## Search over biaxial strain in the (001) plane for a target in-plane stress of SiO2 (rutile)

Runs with BKS in LAMMPS were carried out on SiO2 (rutile) to find the biaxial strain in the (001) plane that gives an in-plane stress of 10.18 GPa, within 2.00 GPa. Runs are possible at -3, -1.5, +1.5 and +3 % and at no other settings.

A first run was made at -3 %, giving -25.59 GPa. The result so far is too low. Given that more stretching needs more tensile stress, the appropriate next setting is +1.5 %, and the value obtained with it is 10.10 GPa. As the target is reached within the tolerance, the search is stopped. Two runs were made in all.